Searching films that contain sulfur for a target electron affinity

This search looks among 12 films that contain sulfur for one whose electron affinity equals 3.3 eV, within 0.1 eV. Candidates are calculated one after the other with PBEsol in GPAW.

Previous calculations have determined the band gap of each candidate. These values are collected in the table below.

| candidate | crystal structure | film | band gap (eV) |
|---|---|---|---|
| As2Te2S(010) | Cm | 3.9 Å | 1.2 |
| Ge2SnS3(11-20) | P3m1 | 7.7 Å | 0.8 |
| Cd2SeS(11-20) | R3m | 4.2 Å | 2.0 |
| GaInS3(100) | C2/m | 8.0 Å | 1.5 |
| RbInS2(110) | I-42d | 10.4 Å | 2.1 |
| Cd2TeS(11-20) | R3m | 4.4 Å | 2.1 |
| Mg3Se2S(100) | I-4m2 | 6.2 Å | 2.6 |
| Zn3TeSeS(100) | Imm2 | 6.1 Å | 1.5 |
| ZnGa2S4(101) | I-42m | 4.7 Å | 2.1 |
| Au2S3(010) | Fdd2 | 10.6 Å | 0.3 |
| AlGaS3(010) | Cm | 3.6 Å | 1.4 |
| MgZn2SeS2(11-20) | P3m1 | 3.9 Å | 2.8 |

In earlier results for films that contain sulfur, the electron affinity mostly falls as the band gap rises, so that a larger band gap goes with a smaller electron affinity. The candidates are chosen accordingly.

1. For the first candidate, ZnGa2S4(101), the calculation gives 4.3 eV.
2. Since the value is too high, a candidate with a larger band gap is chosen next. This is MgZn2SeS2(11-20), whose band gap is 2.8 eV, and its result is 3.3 eV.

That meets the target of 3.3 eV within the tolerance, and the search stops after two runs.